Candidates from a set of 10 point defects in crystals that contain nitrogen are calculated one at a time with PET-OMat-S in UPET 0.3.1, until one shows a defect formation energy of 3.011 eV within 0.070 eV. Earlier calculations report the outward shift of the neighbours of all candidates, and the table below summarises these values.

\begin{tabular}{lrrr}
\hline
candidate & crystal structure & defect & mean outward shift of neighbours (Å) \\
\hline
HfNbCN & R3m & Nb vacancy, cell of 27 atoms & 0.06 \\
Mg2SiGeN4 & P2\_1 & Mg vacancy (site 2 of 2), cell of 31 atoms & 0.13 \\
WMo3N4 & P-6m2 & N vacancy (next to 3 Mo and 3 W), cell of 31 atoms & -0.03 \\
GaInAsN & P3m1 & Ga-on-As antisite, cell of 36 atoms & 0.02 \\
TaWMo2N4 & P2/m & Ta vacancy, cell of 31 atoms & 0.00 \\
ZrHfCN & R3m & C-on-N antisite, cell of 28 atoms & -0.01 \\
Al5BP2N4 & P3m1 & Al-on-P antisite (3-fold site), cell of 36 atoms & 0.12 \\
ScInN2 & R-3m & N vacancy (next to 6 In), cell of 31 atoms & -0.01 \\
Al4GaInN6 & P3m1 & N vacancy (site 1 of 6), cell of 35 atoms & -0.01 \\
SiGe5N8 & Pm & N vacancy (site 4 of 8), cell of 27 atoms & -0.08 \\
\hline
\end{tabular}

For point defects in crystals that contain nitrogen, earlier results link a larger outward shift of the neighbours to a higher defect formation energy in most cases, which directs the search. The first candidate, the C-on-N antisite in ZrHfCN, gives 1.697 eV. The value falls short of the target, and we choose the Ga-on-As antisite in GaInAsN, whose outward shift of the neighbours is larger at 0.02 Å. It gives 1.708 eV. This is too low, so we turn to a crystal with a larger outward shift of the neighbours: the Nb vacancy in HfNbCN, with 0.06 Å, gives 3.068 eV. This crystal therefore matches the target of 3.011 eV, and the search stops after three runs.